The goal is to find the thickness of a film with (010) faces that brings the work function of TaWSi4 (Cmmm) to 4.289 eV, with a tolerance of 0.006 eV. Each run is an r2SCAN calculation in the unnamed code. The available runs cover 4, 8, 12 and 15.9 Å, and no other settings.

Starting at 4 Å, we obtain 4.488 eV. With 8 Å, the next run gives 4.327 eV. This is the only direction left, because the first run used the last setting at one end of the range and its value was too high. The direction was right, the step too small. At 12 Å, further along, the result is 4.293 eV. This is within the tolerance, so the search ends here.